A search was made among 15 hafnium vacancies in crystals that contain nitrogen for a defect formation energy of 4.531 eV, within 0.200 eV, with each candidate calculated in turn using r2SCAN in the unnamed code. Earlier calculations had already provided the maximum shift of a host atom for each candidate, as shown below.

```
candidate,crystal structure,defect,max. shift of a host atom (Å)
HfTi2CN2,Imm2,"Hf vacancy, cell of 29 atoms",0.15
Zr2Hf4C3N3,Cm,"Hf vacancy (next to 3 C and 3 N), cell of 23 atoms",0.14
Hf3Ti3C2N4,Cm,"Hf vacancy (next to 3 C and 3 N), cell of 35 atoms",0.15
ZrHfN2,Pm,"Hf vacancy (site 3 of 3), cell of 23 atoms",0.13
Zr2Hf2N3,R3m,"Hf vacancy (3-fold site), −0.8% biaxial strain in the (0001) plane, cell of 27 atoms",0.11
HfMoN2,P-6m2,"Hf vacancy, cell of 35 atoms",0.07
Hf8C3N5,C2/m,"Hf vacancy (site 2 of 4), cell of 31 atoms",0.16
Hf3ZnN,Cmcm,"Hf vacancy (14-fold site), cell of 29 atoms",0.15
Hf3InN4,Pm-3m,"Hf vacancy, cell of 63 atoms",0.14
ZrHf2TiC2N2,P4/mmm,"Hf vacancy, cell of 31 atoms",0.16
ScHf6N8,Fm-3m,"Hf vacancy, cell of 29 atoms",0.15
HfTi4N5,R-3m,"Hf vacancy, cell of 39 atoms",0.09
Hf4BN3,Pm-3m,"Hf vacancy (next to 6 N), cell of 31 atoms",0.13
HfN,I4/mmm,"Hf vacancy, +0.75% biaxial strain in the (001) plane, cell of 31 atoms",0.08
ZrHfTi2N4,Pmmm,"Hf vacancy, cell of 31 atoms",0.14
```

Among hafnium vacancies in crystals that contain nitrogen, a larger maximum shift of a host atom had been found mostly to go with a higher defect formation energy in earlier results. The search made use of this trend.

For the Hf vacancy in ZrHfTi2N4, the first candidate, the calculated defect formation energy was 3.451 eV.

To raise the result, a candidate with a larger maximum shift of a host atom was selected, namely the Hf vacancy in Hf3Ti3C2N4 (0.15 Å). It gave 4.649 eV.

The crystal that met the target was the Hf vacancy in Hf3Ti3C2N4, with 4.649 eV, found after two runs.